Our task is to find, among 9 crystals that contain tin, a crystal whose minimum direct gap is 3.315 eV, within 0.060 eV. Each candidate is calculated in turn with PBEsol, using VASP. Earlier calculations give the following values of mean nearest-neighbour distance for the candidates.

```
candidate     structure  mean nearest-neighbour distance (Å)
Rb2Sn2O3           R-3m                                2.340
Sn2Pb8Te5Se5         Cm                                3.075
SrSn2PbO6          Amm2                                2.152
ScTaSn2O6          Amm2                                1.997
Si3SnO8            Cmmm                                1.809
Hf3SnSe8            P-4                                2.511
SiSnC2              R3m                                1.950
TiGe2SnO6           R3m                                1.955
Hf3SnPb2O9       P4/mmm                                2.220
```

We let earlier results for crystals that contain tin guide the choice. In those, a larger mean nearest-neighbour distance mostly came with a smaller minimum direct gap.

The search opens with TiGe2SnO6. Its minimum direct gap is 1.962 eV.

The result is below the target. We therefore try Si3SnO8, with a smaller mean nearest-neighbour distance of 1.809 Å, and obtain 3.325 eV.

This crystal meets the requirement, which completes the search.